Which of 10 crystals of space group R-3c has a shear modulus of 44.25 GPa, within 2.00 GPa? The shear modulus is calculated for one candidate at a time, with PBEsol in VASP.

Earlier calculations give the formation energy for every candidate. These values are listed here.

```
candidate  formation energy (eV/atom)
ScBS3                           -1.09
Sc2O3                           -3.63
In2S3                           -0.57
NbCuO3                          -1.99
AlBO3                           -2.83
LiNO3                           -1.10
La2O3                           -3.47
MgCO3                           -2.14
ScBSe3                          -0.76
Y2O3                            -3.65
```

Known trend for crystals of space group R-3c: as formation energy rises, shear modulus mostly falls. The choice of candidates follows this. The search starts with AlBO3, which gives 143.22 GPa. That is too high. Next comes a crystal with a higher formation energy: In2S3, at -0.57 eV/atom. It gives 24.84 GPa. A straight line through the last two results puts the target at a formation energy of about -0.94 eV/atom. ScBS3 comes nearest among those left, at -1.09 eV/atom. It gives 33.05 GPa. Linear estimate from the last two results: formation energy of about -1.80 eV/atom. Nearest remaining candidate: NbCuO3, -1.99 eV/atom. Result: 43.18 GPa. The target was 44.25 GPa. This crystal meets it. No further candidates are needed.